The question addressed was at which biaxial strain in the (001) plane the density of Ca3SiSe (Imma) attains 2.631 g/cm³, within 0.006 g/cm³. It was answered by MACE-MPA-0+D3(BJ) calculations performed with MACE. The accessible settings are restricted to -3, -2, -1 and 0 %, and no runs are possible at any other value.

The search was started at 0 %. The result was 2.580 g/cm³. A value that is too low has been obtained up to this point. Since stretching a crystal usually lowers its density, the setting -1 % is selected next, and the result is 2.611 g/cm³.

A linear estimate from the two most recent runs gives about -1.6 %. Since -2 % is the nearest available setting, it was used. The result was 2.643 g/cm³. No setting is found that meets the tolerance. The results for the neighbouring settings -2 % and -1 % enclose the target of 2.631 g/cm³ without reaching it closely enough. The best result, 2.643 g/cm³, is recorded for -2 %. Linear interpolation gives about -1.6 % as the point where the target would be met.